This search determined the biaxial strain in the (001) plane at which the minimum direct gap of TiWO5 (Pmn2_1) equalled 1.382 eV within 0.050 eV, using PBE in VASP 6.6.1. Calculations could be carried out only at -2.4, -1.2, 0, +1.2 and +2.4 %.

The first run, at 0 %, gave 1.630 eV. With the result too high and no direction yet known, the next run was placed at −2.4 %. It gave 1.099 eV.

The straight line through the two most recent results crossed the target near −1.1 %. At −1.2 %, the nearest available setting, the result was 1.374 eV. The result lay within the tolerance around the target of 1.382 eV, so no further run was made.